For MgZnO2 (Pmn2_1), we seek the thickness of a film with (100) faces giving a minimum direct gap of 3.92 eV, with a tolerance of 0.01 eV, from HSE06@PBE calculations carried out in GPAW. All structures used here were relaxed beforehand with PBEsol. Calculations are available only at 4.9, 6.5, 8.2 and 9.8 Å.

The first run, at 4.9 Å, gives 4.02 eV. Because the first run, at the end of the range, produced a value above the target, the search continued on the only side left. The run at 6.5 Å gave 4.01 eV.

The direction was correct but the step too small. The run at 8.2 Å, beyond the last one, yields 3.96 eV. We continue in the same direction to 9.8 Å, since the previous step did not go far enough. This gives 3.92 eV. The result meets the target of 3.92 eV within the tolerance, ending the search after four runs.